This entry searches 11 crystals that contain nitrogen for a band gap of 0.7 eV, within 0.1 eV. Each candidate is calculated in turn with AK13 in VASP 6.6.1. Before these calculations, each structure had been relaxed with r2SCAN. The table below gives the known mean atomic mass of every candidate.

```
candidate         mean atomic mass (u)
CuAsN2 (I-42d)                   41.62
AlGa3InN5 (R3m)                  42.10
ScAl2GaN4 (P2/m)                 28.08
CdCN2 (R-3m)                     38.11
GaIn3N4 (Cm)                     58.78
ScAl2InN4 (P2/m)                 33.72
Mg3BN3 (P4/mmm)                  17.96
GaN (wurtzite)                   41.87
InN (wurtzite)                   64.41
YScAl2N4 (P2/m)                  30.48
GaInN2 (Cm)                      53.14
```

Among crystals that contain nitrogen, those with a higher mean atomic mass mostly have a smaller band gap. The search uses this as a guide.

ScAl2InN4 is calculated first. It gives 2.4 eV. Too high. GaInN2 is chosen next for its higher mean atomic mass of 53.14 u. The result is 1.2 eV. A straight line through the last two results puts the target at a mean atomic mass of about 61.23 u. Of the candidates left, GaIn3N4 comes nearest, with 58.78 u. It gives 0.7 eV. This crystal is the match. The search took three runs.